Calculations with r2SCAN in the unnamed code are used to find the strain along [010] under uniaxial stress at which W3MoO12 (Pmm2) has a uniaxial stress of 3.16 GPa, within 0.70 GPa. Runs are available only at the following settings: -3, -1.5, +1.5 and +3 %.

At -1.5 %, the first run yields -3.46 GPa. It is known that more stretching needs more tensile stress. As the value so far is too low, +1.5 % is the appropriate next setting. It yields 3.44 GPa. The result matches the target 3.16 GPa within the tolerance, so no further runs are needed.